Calculations with PBEsol, performed in VASP 6.6.1, are used to locate the share of Ga replaced by B at which GaAlAs2 (P3m1) has a maximum zone-centre vibration frequency of 624 cm⁻¹, within 6 cm⁻¹. Calculations are available only at the following settings: 0, 33.3, 66.7 and 100 %.

Starting at 33.3 % gives a value of 578 cm⁻¹. The result is too low. To learn which way the value moves, a second calculation is made at 66.7 %, which returns 607 cm⁻¹. Drawing a straight line through the last two points places the target near 86 %. The run is made at 100 %, the nearest possible setting, and returns 623 cm⁻¹. The result falls within the tolerance, which concludes the search.

Taken together, the runs described above are set out in the table that follows, in chronological order.

```
share replaced (%)  max. vibration at Γ (cm⁻¹)
33.3                                       578
66.7                                       607
100                                        623
```